# Matching a prescribed minimum direct gap within crystals of space group R-3m

This section identifies which of 15 crystals of space group R-3m has a minimum direct gap of 3.0 eV, within 0.2 eV. The minimum direct gap is calculated for one candidate at a time with PBEsol in VASP.

From earlier calculations, the candidates have the following values of formation energy.

| candidate | formation energy (eV/atom) |
|---|---|
| BaZnO2 | −1.988 |
| NaGaSe2 | −0.731 |
| Rb2MgC2O6 | −1.958 |
| CdPb6Se7 | −0.527 |
| Y3GaN4 | −1.397 |
| GaIn3N4 | 0.097 |
| YSc2InN4 | −1.436 |
| Y2AlIn2N5 | −0.873 |
| Cs4GeSnBr12 | −1.356 |
| ScSb5O12 | −1.662 |
| BaHgO2 | −1.646 |
| BaZnF4 | −2.890 |
| Ga6InN7 | −0.111 |
| ZnPb6Te7 | −0.323 |
| ScAuF4 | −2.546 |

Among crystals of space group R-3m, a higher formation energy has in earlier results mostly gone together with a smaller minimum direct gap, and the selection follows this relation. Calculated first, GaIn3N4 has a minimum direct gap of 0.4 eV. This is too low, so a crystal with a lower formation energy is taken next: ScSb5O12, whose formation energy is −1.662 eV/atom. It gives 3.1 eV. This crystal is therefore the one sought, and the search ends.